The task is to find the pressure at which Cu (fcc) has a change in volume per atom of -3.966 %, within 0.300 %. The calculations use EAM in LAMMPS 22 Jul 2025. The available settings are limited to 3, 6, 9 and 12 GPa.

The search begins at 12 GPa, which gives -7.130 %.

The first run used a setting at one end of the range. Its value was too low. Only settings on one side remain. The next run uses 6 GPa. It gives -3.899 %.

This is within the tolerance. The search ends.